# Crystals that contain nickel screened for a target maximum zone-centre phonon frequency without LO shift

We search 8 crystals that contain nickel for a maximum zone-centre phonon frequency without LO shift of 385.7 cm⁻¹, within 7.0 cm⁻¹. Each candidate needs its own calculation. These use SevenNet-0 in SevenNet 0.13.0. For each candidate, the mean nearest-neighbour distance is already known from previous calculations. The table collects them.

| candidate | structure | mean nearest-neighbour distance (Å) |
|---|---|---|
| NiPd2IrGe2 | P2_1/m | 2.41 |
| NiPtRhRu | Pmmm | 2.66 |
| FeNiAuPt | Pmmm | 2.66 |
| TiNi2MoSi2 | Pmc2_1 | 2.38 |
| NiCu2S3 | P-6m2 | 2.20 |
| NiCu2Ir | Cm | 2.53 |
| Ni2PdRuSi4 | Pm | 2.38 |
| Ni3PtTe3Se | P3m1 | 2.63 |

Earlier results for crystals that contain nickel show a trend. Those with a larger mean nearest-neighbour distance mostly have a lower maximum zone-centre phonon frequency without LO shift. We use this to choose the next candidate. First comes NiCu2Ir. The calculated maximum zone-centre phonon frequency without LO shift is 240.2 cm⁻¹. Too low. We move to a smaller mean nearest-neighbour distance and choose NiCu2S3 (2.20 Å). The result is 381.9 cm⁻¹. The tolerance is met. We have found the crystal we were looking for.